The question considered here is which biaxial strain in the (001) plane gives NbMo3As4 (Pm) a volume per atom of 16.844 Å³, to within 0.020 Å³. It is answered with PET-MAD-S 1.6 calculations carried out in UPET 0.3.1. The set of settings at which calculations were possible is limited to -1, -0.5, 0, +0.5 and +1 %.

Calculated at 0 %, the value is 16.754 Å³.

The value obtained so far is too low. Since stretching a crystal usually gives it more volume, the next run uses +0.5 %, which gives 16.849 Å³.

Since this agrees with the target of 16.844 Å³ to within the tolerance, the search concludes after two runs.

The runs, when interpolated, suggest that the value would equal 16.844 Å³ exactly at about +0.474 %.